The goal: among 12 crystals of space group R-3m, find a maximum zone-centre phonon frequency without LO shift of 523 cm⁻¹. Within 20 cm⁻¹ is fine. The maximum zone-centre phonon frequency without LO shift comes from PET-OMat-S, run in UPET 0.3.1, candidate by candidate.

What we know going in is the mean atomic mass of every candidate:

\begin{tabular}{lr}
\hline
candidate & mean atomic mass (u) \\
\hline
Zr2HfCrF12 & 40.06 \\
Ti2NiRuSi2 & 51.94 \\
Al2Co3Cu3 & 52.68 \\
MnIn2FeCu4 & 74.33 \\
Be2GaCo4Ge & 49.51 \\
CrMoC2 & 42.99 \\
YPt3B & 136.99 \\
Mo2SiC & 58.00 \\
In2TeN & 92.81 \\
Nb3V2CN4 & 44.86 \\
Li4AsCl & 23.02 \\
CrIn2FeCu4 & 73.96 \\
\hline
\end{tabular}

Earlier results on crystals of space group R-3m tell us something. Mean atomic masses and maximum zone-centre phonon frequencies without LO shift mostly move in opposite directions there. A higher mean atomic mass points to a lower maximum zone-centre phonon frequency without LO shift. That guides the search.

1. Let's begin with CrMoC2. We get 668 cm⁻¹.
2. Too high. So next we want a higher mean atomic mass. That's CrIn2FeCu4, at 73.96 u. It gives 201 cm⁻¹.
3. A linear estimate from the last two results says: mean atomic mass near 52.61 u. The nearest candidate left is Al2Co3Cu3, with 52.68 u. Result: 320 cm⁻¹.
4. That's below the target. We go for a lower mean atomic mass: Nb3V2CN4, with 44.86 u. Result: 642 cm⁻¹.
5. Linear estimate: a mean atomic mass of about 47.75 u. Closest remaining: Be2GaCo4Ge, at 49.51 u. Value: 393 cm⁻¹.

So the search ends without a match. From what we have seen, and from the rule we used, the right crystal would have its mean atomic mass between 44.86 u and 49.51 u. No remaining candidate has that. The closest was Nb3V2CN4, with 642 cm⁻¹.